Target: a maximum atomic spin moment of 1.966 μB for Mn3WAs2P2 (Pm), within 0.010 μB. Setting: biaxial strain in the (001) plane. Method: PBEsol in the unnamed code. Calculations are available only at 0, +1.2, +2.4 and +3.6 %.

We start at 0 %. This gives 1.927 μB.

The search began at an end of the available settings. That result falls short of the target. The next candidate is +2.4 %, on the only side left. It yields 2.048 μB.

A straight line through the last two runs reaches the target at about +0.8 %. The nearest available setting is +1.2 %. It gives 1.990 μB.

Between the neighbouring settings 0 % and +1.2 %, the result passes through the target of 1.966 μB. Neither setting is within the tolerance. The nearest result is 1.990 μB at +1.2 %. By linear interpolation, the target would be reached at about +0.7 %.